Task: among 11 crystals that contain indium, find one with a maximum zone-centre phonon frequency without LO shift of 349.02 cm⁻¹ ± 10.00 cm⁻¹. Each candidate is calculated separately with GFN1-xTB in tblite.

The candidates and their volumes per atom, as obtained in earlier calculations:

```
candidate,structure,volume per atom (Å³)
In8SbP7,Cm,27.4
Ga2InBAs4,Pm,21.2
In6SbAs2P3,P-4m2,28.2
Al2Ga3InAs6,P31m,23.3
In4As3P,Cmm2,27.7
AlGaInP3,Cm,23.1
AlGa2In3P6,P3m1,24.0
InB5As3N3,Cm,11.8
Ga3InSbN3,Pmm2,15.9
Ga5In2As7,R3m,24.4
In4As3P,Amm2,27.7
```

Guide for the choice: in earlier results for crystals that contain indium, the maximum zone-centre phonon frequency without LO shift was mostly lower where the volume per atom was larger.

The calculation for AlGaInP3, the first candidate, yields 395.59 cm⁻¹. Too high, so next comes a crystal with a larger volume per atom: Ga5In2As7, at 24.4 Å³. It gives 260.88 cm⁻¹. The linear estimate is a volume per atom of about 23.5 Å³. Of the remaining candidates, Al2Ga3InAs6 comes closest with 23.3 Å³, and it gives 353.15 cm⁻¹. This crystal matches the target value 349.02 cm⁻¹, so the search stops after three runs.